At which biaxial strain in the (11-20) plane does the maximum zone-centre phonon frequency without LO shift of ZrN (NiAs type) reach 641 cm⁻¹, within 2 cm⁻¹? Calculations with PBEsol in VASP answer this. Runs could be performed at -1.5, -1, -0.5 and 0 % and at no other settings.

A first calculation at -0.5 % gives 651 cm⁻¹. Since the value is too high and a single run gives no direction, a second one follows at -1 %, yielding 661 cm⁻¹. Drawing a straight line through the last two results puts the target near 0.00 %, so the next run is at 0 %, the closest setting available. It gives 640 cm⁻¹. Since this is within the tolerance of the target value, the search was complete after three runs.